Find which of 10 crystals that contain lithium has an effective hole mass within 0.030 mₑ of 1.152 mₑ. Each candidate is calculated in turn, using PBE in VASP. We begin with the minimum direct gap of each candidate, known from earlier calculations.

```
candidate            minimum direct gap (eV)
Li6HgO4 (P4_2/nmc)                       1.9
Li2HfWS6 (R3)                            0.8
LiAuO (Fddd)                             0.7
LiGaO2 (Pna2_1)                          3.2
Li5PO (F-43m)                            0.6
NaLiSi2 (C2/c)                           0.9
Li3AgB4C4 (P2/m)                         0.8
Li2Ta2PbO7 (I4/mmm)                      2.8
Li2SnPbI6 (P4/m)                         1.1
LiAgCO3 (Pm)                             2.5
```

Among crystals that contain lithium, a larger minimum direct gap has mostly gone with a larger effective hole mass in earlier results, and we use this to choose. First, Li2HfWS6: 0.967 mₑ. Too low, so Li2SnPbI6 is tried next, with its larger minimum direct gap of 1.1 eV. Result: 0.159 mₑ. For Li2SnPbI6 the value moved the wrong way, so the minimum direct gap is clearly not the only factor. The search carries on. Since the value falls short of the target, we choose a larger minimum direct gap: Li2Ta2PbO7 (2.8 eV), which gives 1.116 mₑ. A linear estimate from the last two results gives a minimum direct gap of roughly 2.9 eV. The closest remaining candidate is LiGaO2, at 3.2 eV, which gives 1.157 mₑ. That matches the target within the tolerance, and the search is complete after four runs.